Finding the biaxial strain in the (001) plane that gives FeO (rock salt) a chosen volume per atom

At which biaxial strain in the (001) plane does the volume per atom of FeO (rock salt) reach 9.395 Å³, within 0.020 Å³? Calculations with PBEsol in the unnamed code answer this. The choice is limited to -2, -1, 0, +1 and +2 %, since runs are possible only there.

The search starts at +2 %, which gives 9.759 Å³.

So far the result is too high, and stretching a crystal usually gives it more volume. The search therefore continues with +1 %, giving 9.661 Å³.

A linear estimate from the last two runs puts the target near -1.7 %. The closest available setting is -2 %, which gives 9.397 Å³.

This meets the target of 9.395 Å³ within the tolerance after three runs.

Below, each run appears in the order in which it was made.

| strain (%) | volume per atom (Å³) |
|---|---|
| 2 | 9.759 |
| 1 | 9.661 |
| -2 | 9.397 |